The aim was to find which of 11 crystals that contain ruthenium had a density of states near the Fermi level of 1.233 states/eV per atom, within 0.030 states/eV per atom. The density of states near the Fermi level was calculated for one candidate at a time with PBEsol+SOC in VASP 6.6.1. The calculations used structures relaxed beforehand with PBEsol.

Known values of the mean atomic mass for the candidates were as follows.

| candidate | mean atomic mass (u) |
|---|---|
| Ru3As (Pm-3n) | 95 |
| AlGaNi2Cu2Ru2 (P4mm) | 68 |
| AlGaCu2Rh2Ru2 (P4mm) | 79 |
| Ba2SrRuS6 (R-3) | 66 |
| TiAlRu6 (Pmm2) | 85 |
| LaRuSi3 (I4mm) | 65 |
| Co3Ni2IrRu2 (Pmmm) | 86 |
| AlCoCuRu (P4mm) | 63 |
| Ba2SrRuSe6 (R-3) | 94 |
| MnRu (CsCl type) | 78 |
| Ba2SrRuO6 (R-3) | 56 |

The search drew on earlier results for crystals that contain ruthenium, in which a higher mean atomic mass mostly coincided with a higher density of states near the Fermi level.

Candidate 1, Ba2SrRuO6, gave a density of states near the Fermi level of 0.552 states/eV per atom. Below target, so the search moved to a higher mean atomic mass: AlGaCu2Rh2Ru2 (79 u) gave 1.234 states/eV per atom. It matched 1.233 states/eV per atom within the tolerance, which identified it as the crystal looked for. The search took two runs.